The question is which of 13 crystals that contain aluminium has a minimum direct gap within 0.08 eV of 1.92 eV. Calculations with PBEsol in VASP 6.6.1 are made for one candidate after another. The table below lists the mean nearest-neighbour distance for each candidate. The values come from earlier calculations.

| candidate | structure | mean nearest-neighbour distance (Å) |
|---|---|---|
| Ba2LiAlO4 | P4/mmm | 2.06 |
| Al3BAs2P2 | Pmm2 | 2.28 |
| ScAl2Ga3N6 | P-4m2 | 1.94 |
| Al3GaSb4 | P-4m2 | 2.66 |
| AlAgAs2P2 | C2 | 2.37 |
| Sc3Al3Ga2N8 | Pm | 1.93 |
| AlIn2P3 | Cm | 2.44 |
| Al5GaAg6O12 | P-31m | 1.97 |
| Al2GaIn2Sb5 | Cm | 2.69 |
| Mg2AlTlI8 | Cmmm | 2.86 |
| AlInO3 | R3c | 1.93 |
| Al3InSn2O8 | Cm | 1.91 |
| YAl2InN4 | P3m1 | 1.98 |

The choice of candidates rests on earlier results for crystals that contain aluminium. In these, the minimum direct gap is mostly smaller where the mean nearest-neighbour distance is larger.

The first calculation is for Al3GaSb4. It yields a minimum direct gap of 0.83 eV. Since the result is too low, Ba2LiAlO4 is chosen next for its smaller mean nearest-neighbour distance of 2.06 Å. It yields 1.93 eV. With this result, the target of 1.92 eV is met within the tolerance. The crystal sought has thus been found.